### Search over biaxial strain in the (010) plane for a prescribed density of AlH3 (Pnnm)

Calculations with PBEsol in ABINIT are carried out at several settings of biaxial strain in the (010) plane in order to determine where the density of AlH3 (Pnnm) reaches 1.33 g/cm³, within 0.01 g/cm³. The set of admissible settings is restricted to -4.5, -3, -1.5 and 0 %.

A first calculation is carried out at 0 %. It gives 1.30 g/cm³. With the value too low, the relation that stretching a crystal usually lowers its density determines the side on which to continue. The run at -1.5 % returns 1.33 g/cm³. This is sufficiently close to 1.33 g/cm³, and the search concludes at this point.